## Screening films with (100) faces for a target electron affinity

Target: an electron affinity of 4.37 eV, within 0.09 eV, among 13 films with (100) faces. Each candidate is calculated in turn using LDA in VASP.

Earlier calculations give the following band gap for each candidate.

```
candidate	crystal structure	film	band gap (eV)
CuAsS(100)	Pnma	5.6 Å	0.3
ZrHfO4(100)	Pmmn	3.5 Å	3.6
GaIn2P3(100)	Imm2	6.0 Å	0.4
SiO2(100)	P4_12_12	4.9 Å	5.7
Ga2S3(100)	Imm2	9.1 Å	1.9
Zn3Hg3Cl2F10(100)	–	10 Å, Cl at the surface	0.4
ZrO2(100)	Pca2_1	10.4 Å	3.4
RbGaF4(100)	I-4m2	7.4 Å	5.0
ZrTiO4(100)	I-4m2	3.9 Å	3.6
Al2InAs3(100)	I-4m2	4.1 Å	1.6
Li3ICl2(100)	I4/mmm	3.9 Å	3.3
Si3Ge(100)	C2/m	6.3 Å, H-capped	1.3
CO2(100)	P4_12_12	9.9 Å	4.3
```

The choice is guided by earlier results for films with (100) faces: where the band gap is larger, the electron affinity is mostly smaller.

The first candidate is ZrO2(100), with an electron affinity of 4.21 eV.

Too low, so the search moves to a smaller band gap and takes Li3ICl2(100), with 3.3 eV. The result is 2.18 eV.

The rule of thumb fails for Li3ICl2(100), whose result lies further from the target. The band gap is not the only factor. The search goes on. As the value is below the target, CuAsS(100) is chosen next for its smaller band gap of 0.3 eV. It yields 4.41 eV.

The result is close enough to the target, and the search among crystals stops here.